This section determines the share of Al replaced by In at which the volume per atom of AlSb (zinc blende) reaches 31.59 Å³, within 0.30 Å³. The answer is obtained from PBE calculations in VASP 6.6.1. The available runs are restricted to the settings 0, 25, 50, 75 and 100 %.

A first calculation at 0 % gives 30.26 Å³. Because the initial run was made at the extreme setting and its value was too low, the search could continue in one direction only. At 25 % the value is 31.66 Å³. The result agrees with the target of 31.59 Å³ within the tolerance, so no further run is needed.